### Matching a target volume per atom across crystals that contain lanthanum

Which of 13 crystals that contain lanthanum has a volume per atom of 11.9 Å³, within 0.8 Å³? We calculate the volume per atom one candidate at a time with PBEsol in VASP 6.6.1.

The table lists the mean atomic mass of each candidate, which is already known.

| candidate | mean atomic mass (u) |
|---|---|
| NaLaTi2O6 (Amm2) | 35.4 |
| CaLaSn5Pb (Pmm2) | 122.5 |
| CsLaSi2O6 (P4/mmm) | 42.4 |
| La2TeS2 (I4/mmm) | 93.9 |
| LaGdRu4Si4 (Cmmm) | 81.3 |
| La4SiO8 (C2/m) | 54.7 |
| LaTi2RuO6 (Cm) | 43.2 |
| KLaAsCl (R3m) | 72.1 |
| BaLa2Zr (P-6m2) | 126.6 |
| La4GaCuO8 (C2/m) | 58.4 |
| La3GaN4 (Pm-3m) | 67.8 |
| LaIn2Fe (Cmmm) | 106.1 |
| La2Al6AuPt (Cm) | 83.2 |

Earlier results for crystals that contain lanthanum suggest a rule of thumb. If the mean atomic mass is higher, the volume per atom is mostly larger as well, and this steers the search.

We start with La4GaCuO8, which gives 13.8 Å³. Too high, so we pick La4SiO8, with a lower mean atomic mass of 54.7 u, and get 16.0 Å³. The result for La4SiO8 runs against the rule of thumb, so other factors besides the mean atomic mass play a part. We need a lower result, so we take CsLaSi2O6, with a lower mean atomic mass of 42.4 u. The calculation gives 10.7 Å³. Fitting a straight line to the last two results gives about 45.2 u for the mean atomic mass. The closest candidate left is LaTi2RuO6 (43.2 u), which yields 11.8 Å³. This crystal matches the target of 11.9 Å³, and the search ends.